Search among crystals of three elements for a set minimum direct gap

This memo tracks a search over 11 crystals of three elements. Target minimum direct gap: 0.61 eV, within 0.10 eV. Runs use PBE+D3(BJ) in VASP 6.6.1, one crystal at a time. Before these calculations, the structures were relaxed with PBEsol.

The mean atomic mass of each candidate is already known:

\begin{tabular}{lr}
\hline
candidate & mean atomic mass (u) \\
\hline
ZnIn2Te4 (I-4) & 115.06 \\
AlInO3 (R3c) & 37.96 \\
SnSiO4 (Cmmm) & 35.13 \\
Na3AlP2 (Ibam) & 26.32 \\
Cu2AuI3 (P3m1) & 117.46 \\
AlPO4 (I-4) & 20.33 \\
GeSnO4 (P2\_1/c) & 42.56 \\
Mg2Zn3S5 (R3m) & 40.51 \\
AlInO3 (C2/m) & 37.96 \\
Cd3Te2Se (I-4m2) & 111.90 \\
BaIF (P4/nmm) & 94.41 \\
\hline
\end{tabular}

Earlier results for crystals of three elements show that a higher mean atomic mass mostly goes with a smaller minimum direct gap. This guides the choice.

AlPO4 is calculated first and gives 5.73 eV.

Too high. Next is a crystal with a higher mean atomic mass: Cu2AuI3, at 117.46 u. It gives 0.58 eV.

The target was 0.61 eV. This crystal meets it, so the search stops.